# Finding the pressure that gives GaP (wurtzite) the wanted change in volume per atom

I want to find the pressure at which GaP (wurtzite) has a change in volume per atom of -1.34 %, to within 0.10 %. The runs use SevenNet-0 in SevenNet. Runs are possible only at the following settings: 0.5, 1, 1.5 and 2 GPa.

The run at 0.5 GPa comes out at -0.69 %. The value from the first run, taken at an end of the range, was too high. The settings left to try all lie on the same side of it. Of these, 1.5 GPa is next, with a result of -2.00 %. The straight line through the two latest points crosses the target at roughly 1.00 GPa. At 1 GPa, the nearest setting, the value is -1.35 %. This meets the target of -1.34 % within the tolerance, which ends the search.